At which share of O replaced by N does the lattice parameter a of Y2O3 (P-3m1) come to 3.677 Å, to within 0.001 Å? Calculations with PBE in VASP are used to answer this. Calculations are available only at the following settings: 0, 5.56, 11.11 and 16.67 %.

The search begins at 0 %, where the result is 3.670 Å.

At the extreme setting used first, the value was too low. This leaves only the settings on one side to be tried. The run at 11.11 % gives 3.685 Å.

Linear estimation from the two latest results suggests a setting of about 5.2 %. The nearest one available, 5.56 %, returns 3.677 Å.

This value meets the target of 3.677 Å within the tolerance, which concludes the search.

The table that follows gathers all of the runs described above, in their original order.

| share replaced (%) | a (Å) |
|---|---|
| 0 | 3.670 |
| 11.11 | 3.685 |
| 5.56 | 3.677 |